**Strain along the line at right angles to a shortest lattice vector under uniaxial stress as a control on the minimum direct gap of ZrHf2Se4S2 (single layer)**

Goal: a minimum direct gap of 1.70 eV for ZrHf2Se4S2 (single layer), within 0.01 eV, by choice of strain along the line at right angles to a shortest lattice vector under uniaxial stress. The runs are done with r2SCAN+rVV10 in VASP. All structures had been relaxed beforehand with r2SCAN. The calculations can be set up for the following settings and no others: 0, +0.75, +1.5 and +2.25 %.

The search begins at 0 %, with a result of 1.78 eV. The first result, taken at an end of the range, was too high. This leaves only one direction open. Running with +0.75 % gives 1.74 eV. A straight line through the last two points hits the target at about +1.50 %. At +1.5 %, the closest available, we obtain 1.70 eV. The value is close enough to the target, so the search ends after three runs.